Question: at what biaxial strain in the (0001) plane does the strain normal to the plane of Sc2Ge2Te5 (P-3m1) reach 1.84 %, within 0.20 %? I answered this with rVV10 calculations in the unnamed code. There are no runs outside -2.4, -1.2, +1.2 and +2.4 %, so intermediate settings cannot be checked.

First run, at -1.2 %: 0.89 %.

The last value is too low, and a crystal that is stretched in a plane usually gets thinner across it. The next setting is therefore -2.4 %, with a result of 1.78 %.

That is within the tolerance of the target, so the search stops here after two runs.